The aim is to find, among 11 single layers, a crystal whose minimum direct gap is 6.32 eV to within 0.10 eV. Each candidate is calculated in turn with PBE+D3 using SIESTA.

The table below lists the mean nearest-neighbour distance for each candidate, taken from earlier calculations.

| candidate | mean nearest-neighbour distance (Å) |
|---|---|
| CaCdCl4 | 2.693 |
| Sb4SeS5 | 2.743 |
| Bi2Sb2Te3Se3 | 2.943 |
| GaS | 2.368 |
| InAgI4 | 2.972 |
| GeSnSb4Te8 | 3.007 |
| MgCdCl4 | 2.569 |
| MgCdBr4 | 2.732 |
| In2S3 | 2.609 |
| MgCdI4 | 2.970 |
| MgCl2 | 2.535 |

Since earlier results for single layers show that a larger mean nearest-neighbour distance mostly comes with a smaller minimum direct gap, that relation is used to decide which candidate to try.

For the first candidate, CaCdCl4, the calculated minimum direct gap is 4.32 eV.

The result is too low, so a crystal whose mean nearest-neighbour distance is smaller comes next. That is MgCl2 (2.535 Å), which gives 6.28 eV.

This is the crystal we were looking for, so the search stops here.